# Matching a set density within crystals of space group P6_3/mmc

Among 12 crystals of space group P6_3/mmc, one with a density within 0.200 g/cm³ of 7.742 g/cm³ is sought. Calculations with PBE in VASP are run for one candidate at a time. Already available for all candidates is the mean atomic mass, given in this table.

| candidate | mean atomic mass (u) |
|---|---|
| Ni2Cu | 60 |
| Pr2B | 98 |
| Mg2Zn3O | 43 |
| Mg3TiN3 | 23 |
| NaTaO | 73 |
| Nb2B | 66 |
| CdO2 | 48 |
| KAlAs3 | 58 |
| WC | 98 |
| KMo2 | 77 |
| CaB3 | 18 |
| BaMo3 | 106 |

Among crystals of space group P6_3/mmc, a higher mean atomic mass has mostly gone with a higher density in earlier results, and the search uses this as a guide.

The search begins with Mg3TiN3, which gives 2.796 g/cm³.

That is too low, so a crystal with a higher mean atomic mass comes next: Nb2B, with 66 u. It gives 7.835 g/cm³.

Here the search is complete. This is the crystal that matches 7.742 g/cm³.